# Screening crystals that contain phosphorus for a target effective hole mass

This page tracks a search through 15 crystals that contain phosphorus for an effective hole mass of 2.385 mₑ within 0.080 mₑ, with each candidate calculated separately in CP2K at the PBE level. Structure relaxation was done separately with PBEsol before the calculations shown here.

The table below collects the minimum direct gap for every candidate, taken from earlier calculations.

```
candidate   structure  minimum direct gap (eV)
Al2Ga6As7P       P3m1                      0.7
AlIn5As2P4         Cm                      0.7
Al6Sb3As2P       P3m1                      0.5
Al2InAsP2        P3m1                      1.1
P2Te2O9            Cc                      3.7
Al2In3P5         Imm2                      1.5
AlCuSn2P4         I-4                      0.7
Al3GaAsP3          Cm                      1.8
Sn2PClO4         Ama2                      2.6
AlGa4P5           I-4                      2.1
Ga5As2P3         Imm2                      1.1
Al5As4P           R3m                      2.0
Al5As2P3         Imm2                      1.3
AgPS2             R-3                      1.7
AlGaInP3         Imm2                      1.5
```

The choice is guided by a pattern seen in earlier results for crystals that contain phosphorus: a larger minimum direct gap mostly comes with a larger effective hole mass.

The first candidate is AgPS2, and its effective hole mass comes out as 2.093 mₑ. Below target. The next choice is Al5As4P, with a larger minimum direct gap of 2.0 eV. Its result is 0.279 mₑ. For Al5As4P the result went away from the target despite its minimum direct gap, a reminder that the rule of thumb is only rough. The search continues. Because the result is too low, we choose P2Te2O9 next, whose minimum direct gap of 3.7 eV is larger. Its value is 2.435 mₑ. With 2.435 mₑ, P2Te2O9 meets the target of 2.385 mₑ, and the search ends after three runs.